# Which of the crystals of four elements had the formation energy we wanted

The search ran over 14 crystals of four elements, looking for a formation energy of −1.302 eV/atom within 0.060 eV/atom. Candidates were calculated one after another with r2SCAN in the unnamed plane-wave code. Earlier calculations had already given us the mean nearest-neighbour distance of all the candidates. They are listed here.

\begin{tabular}{lr}
\hline
candidate & mean nearest-neighbour distance (Å) \\
\hline
Mn3Cd2Re3Ge4 (Cmmm) & 2.58 \\
Sc2Al2InN5 (R3m) & 2.16 \\
AlCo2Ni2Si7 (Fmm2) & 2.30 \\
Ge2Sb2Te4Se (Cm) & 2.76 \\
Al2GaInSb4 (Pmm2) & 2.68 \\
CdAu2GeTe4 (I-42m) & 2.70 \\
Ti4In2SiO (P-3m1) & 2.46 \\
Ni2CuAu3Sn2 (Amm2) & 2.59 \\
AlIn4As2P3 (R3m) & 2.52 \\
Cd5TeSe2S2 (I-4m2) & 2.63 \\
Li6AsPO8 (Pm) & 1.74 \\
MgCd2CoO4 (P3m1) & 2.03 \\
MgZnCd4Te6 (Cm) & 2.77 \\
GaInSbAs (P3m1) & 2.60 \\
\hline
\end{tabular}

Earlier results for crystals of four elements showed that those with a larger mean nearest-neighbour distance mostly had a higher formation energy. We used that to guide the choice. We picked AlIn4As2P3 to start with, and it came out at −0.419 eV/atom. That was too high, so the next crystal had a smaller mean nearest-neighbour distance. It was Sc2Al2InN5, with 2.16 Å, and it gave −1.321 eV/atom. That result met the target, and we were done after two runs.